Among 11 crystals with the rock-salt structure, we look for one with a minimum direct gap of 4.35 eV within 0.09 eV, calculating the minimum direct gap with LDA in FLEUR MaX-R8.1 for one candidate at a time. The crystal structures come from an earlier relaxation with PBE.

We start from the known mean atomic mass of the candidates, listed below.

| candidate | mean atomic mass (u) |
|---|---|
| TlCl | 120 |
| AgBr | 94 |
| MgO | 20 |
| SrO | 52 |
| AlN | 20 |
| AgCl | 72 |
| CsCl | 84 |
| PbTe | 167 |
| MgS | 28 |
| NaBr | 51 |
| CaS | 36 |

The choice follows a trend from earlier results for crystals with the rock-salt structure: where the mean atomic mass is higher, the minimum direct gap is mostly smaller.

The search starts at SrO, whose minimum direct gap is 3.27 eV.

This is too low, so we turn to a crystal with a lower mean atomic mass: MgO, with 20 u, which gives 4.41 eV.

This crystal meets the target of 4.35 eV, and the search stops.